InCuTe2 (C2/m): finding the biaxial strain in the (100) plane that gives a chosen strain normal to the plane

The task is to find the biaxial strain in the (100) plane that gives InCuTe2 (C2/m) a strain normal to the plane of −0.532 %, to within 0.100 %. The strain normal to the plane is calculated with PBE in GPAW. Only the settings -1, -0.5, +0.5 and +1 % can be computed.

At −0.5 %, the calculation yields 0.565 %. The value so far is too high. It is known that a crystal that is stretched in a plane usually gets thinner across it. The next setting is therefore +1 %, on the side this points to. It gives −1.007 %. The last two runs define a straight line. It meets the target at roughly +0.55 %, so the next run is at +0.5 %. The value is −0.516 %. This meets the target of −0.532 % within the tolerance. The search stops after three runs.

The table below lists all runs described above in the order in which they were made.

| strain (%) | normal strain (%) |
|---|---|
| −0.5 | 0.565 |
| 1 | −1.007 |
| 0.5 | −0.516 |